# Screening crystals that contain manganese by Fermi velocity

Here, 12 crystals that contain manganese are candidates. One of them should have a Fermi velocity of 4.168 ×10⁵ m/s, within 0.100 ×10⁵ m/s. The candidates are calculated one by one with revPBE, using SIESTA. The crystal structures were relaxed beforehand with PBEsol. This is a different method. For each candidate, the mean atomic mass is known in advance. The values are as follows.

| candidate | structure | mean atomic mass (u) |
|---|---|---|
| MnPd | CsCl type | 80.7 |
| MnWC2 | Amm2 | 65.7 |
| MnNiRhGe | F-43m | 72.3 |
| Mn2PdPt | Pmmm | 102.8 |
| MnPt | CsCl type | 125.0 |
| Mn2ZnAl | P4/mmm | 50.6 |
| MnWB2 | Amm2 | 65.1 |
| MnFe3 | P4/mmm | 55.6 |
| MnNiPdGe | F-43m | 73.2 |
| MnCoNiPd | Pmm2 | 69.7 |
| MnNiRhSn | F-43m | 83.8 |
| MnNi2Sn | Heusler | 72.8 |

Among crystals that contain manganese, a higher mean atomic mass has mostly been found together with a higher Fermi velocity. The choice of candidates is guided by this.

The first candidate is MnCoNiPd. Its Fermi velocity comes out as 3.140 ×10⁵ m/s. This is too low. So a crystal with a higher mean atomic mass is taken next: MnNiRhSn, with 83.8 u. It gives 4.152 ×10⁵ m/s. The crystal sought has therefore been found.